We want to find the share of Al replaced by Sn at which Al2Cu (I4/mcm) has a mean nearest-neighbour distance of 2.729 Å, within 0.020 Å. To find it, we use calculations with PBEsol, carried out in the unnamed plane-wave code. Calculations are available only at the following settings: 0, 25, 50, 75 and 100 %.

Our starting point is 0 %, which gives 2.509 Å.

Since the first run already sat at one end of the range of settings and its value was too low, the remaining candidates all lie on one side of it. Of these, 50 % comes next, and it gives 2.638 Å.

A linear estimate from the last two runs puts the target at about 85 %. The nearest setting we can use is 75 %, and it gives 2.739 Å.

That is close enough to 2.729 Å, and the search stops after three runs.